**Setting the mean nearest-neighbour distance of LiAlO2 (R-3m) through the choice of thickness of a film with (11-20) faces**

Calculations with PBEsol in the unnamed plane-wave code determine at which thickness of a film with (11-20) faces the mean nearest-neighbour distance of LiAlO2 (R-3m) reaches 1.845 Å within 0.003 Å. Calculations are available only at 5.6, 8.4, 11.2 and 14 Å.

At 14 Å, the first run yields 1.907 Å. With the first run at an end of the range and its value too high, the remaining candidates all lie on one side. 8.4 Å comes next and yields 1.876 Å. The step was in the right direction but too short. Going further, to 5.6 Å, gives 1.844 Å. This lies within tolerance, so the search stops after three runs.